Using PBE in the unnamed plane-wave code, we look for the biaxial strain in the (001) plane at which the mean nearest-neighbour distance of AlGa5N6 (Cm) comes to 1.963 Å, with a tolerance of 0.002 Å. Our runs are limited to the settings -2.4, -1.2, 0, +1.2 and +2.4 %.

We start at 0 % and obtain 1.945 Å.

The current value is too low, and stretching a crystal usually moves its atoms apart. The next setting is therefore +2.4 %. It returns 1.963 Å. Since the value is within the tolerance, the search ends.